Target: a band gap of 1.58 eV for CdSiP2 (chalcopyrite), with a tolerance of 0.01 eV. The setting to vary is the biaxial strain in the plane normal to [001], and the calculations use PBE in the unnamed plane-wave code. The settings available for the runs are -1.65, -0.99, -0.49, 0 and +1.2 %, and no others.

Run one is at 0 %. It gives 1.42 eV. Since the value is too low and one run cannot tell the direction, we also run at +1.2 %. The result is 1.32 eV. The linear estimate from the last two runs puts the target near −1.92 %. We run at −1.65 %, the closest setting available, and get 1.58 eV. That is within the tolerance, and the search ends after three runs.